### Finding a crystal with a chosen band gap among crystals that contain germanium

This search covers 10 crystals that contain germanium. The target is a band gap of 3.7 eV, within 0.2 eV, calculated with PBEsol in GPAW with local orbitals for one candidate at a time. The crystal structures had been relaxed beforehand with a different method, PBE.

The table below gives the known mean atomic mass of every candidate.

\begin{tabular}{lr}
\hline
candidate & mean atomic mass (u) \\
\hline
Pt2SiGe (Pmn2\_1) & 122.72 \\
MgCu2GeTe4 (I-4) & 91.80 \\
Hf2SiGeO8 (I-4) & 48.81 \\
HfSiGe2O8 (P-1) & 39.99 \\
Si2GeO6 (C222) & 24.98 \\
SiGeSn2O8 (C2) & 38.84 \\
ZrTiGe2 (Amm2) & 71.09 \\
GeSn3C2 (P3m1) & 75.46 \\
ZrHfSiGeO8 (I-4) & 41.54 \\
TiGe2SnO6 (R3m) & 40.78 \\
\hline
\end{tabular}

The choice is guided by earlier results for crystals that contain germanium: in these, a higher mean atomic mass mostly accompanies a smaller band gap. For the first candidate, HfSiGe2O8, the band gap is found to be 1.9 eV. The value lies below the target. The next candidate has a lower mean atomic mass: Si2GeO6, at 24.98 u, which gives 4.4 eV. The last two results, joined by a straight line, point to a mean atomic mass near 29.18 u. The closest remaining candidate, SiGeSn2O8 (38.84 u), gives 2.6 eV. The search ends here without a match. On the results so far and the rule guiding the search, the sought crystal should have a mean atomic mass between 24.98 u and 38.84 u, but none of the untried candidates falls in that range. The nearest result was that of Si2GeO6, at 4.4 eV.